### Which biaxial strain in the (0001) plane gives CsRe2BiO8 (P-3m1) the density we want

We want the biaxial strain in the (0001) plane at which CsRe2BiO8 (P-3m1) has a density of 5.29 g/cm³, give or take 0.01 g/cm³. I used PET-OMAD-S in UPET 0.3.1 to find it. At the moment the only settings I can compute are -3, -1.5, 0, +1.5 and +3 %.

Starting at 0 %, I got 5.25 g/cm³. Right now the value is too low. Since stretching a crystal usually lowers its density, I moved to -1.5 %. The value there is 5.28 g/cm³. This one is within the tolerance. The search is finished.